The thickness of a film with (11-20) faces at which NbMoB4 (P6/mmm) reaches a target density of states near the Fermi level

Runs with PBEsol in VASP 6.6.1 are used to find the thickness of a film with (11-20) faces at which NbMoB4 (P6/mmm) has a density of states near the Fermi level of 0.419 states/eV per atom, to within 0.010 states/eV per atom. Calculations are available only at the following settings: 4.6, 6.2, 7.7 and 9.2 Å.

The search begins at 4.6 Å, which gives 0.222 states/eV per atom.

The first run was made at a setting at one end of the range, and its value was too low, so only settings on one side remain. The next run therefore uses 7.7 Å, which gives 0.425 states/eV per atom.

The result agrees with the target of 0.419 states/eV per atom within the tolerance, so the search stops here.